The lattice parameter c of Sr2Zr2P3Cl3 (Amm2) as a function of pressure

The task is to find the pressure at which Sr2Zr2P3Cl3 (Amm2) has a lattice parameter c of 12.752 Å, to within 0.020 Å. Calculations with PET-OMAD-S, run in UPET 0.3.1, are used for this. The setting can take only the values 0, 0.5, 1 and 2 GPa, and each run uses one of these.

Starting at 0.5 GPa, the calculation gives 12.579 Å.
Result so far: too low. Physical basis for the next step: pressure usually shortens the lattice parameters. Next setting: 0 GPa, giving 12.762 Å.
This is within the tolerance, so the search ends.
Interpolation between the calculated points puts exactly 12.752 Å near 0.027 GPa.